Using r2SCAN in the unnamed plane-wave code, we search for the pressure at which the lattice parameter a of Ti (hcp) equals 2.8630 Å, give or take 0.0040 Å. Since calculations could be done at 0, 3, 6, 9 and 12 GPa only, the question must be answered among these values.

We begin at 0 GPa and obtain 2.9349 Å. Because pressure usually shortens the lattice parameters and the current value is too high, the search moves to 6 GPa. The result there is 2.8899 Å.

A straight line through the last two runs reaches the target at about 9.6 GPa. The nearest available setting is 9 GPa, which gives 2.8706 Å. That was in the right direction but fell short, so the next run is at 12 GPa, further along, which gives 2.8522 Å. No available setting meets the tolerance. The neighbouring settings 9 GPa and 12 GPa bracket 2.8630 Å, yet both miss it. 9 GPa comes closest, with 2.8706 Å, and linear interpolation puts the target at roughly 10.2 GPa.

For reference, the table below gathers all the runs, in the order in which they were made.

```
pressure (GPa),a (Å)
0,2.9349
6,2.8899
9,2.8706
12,2.8522
```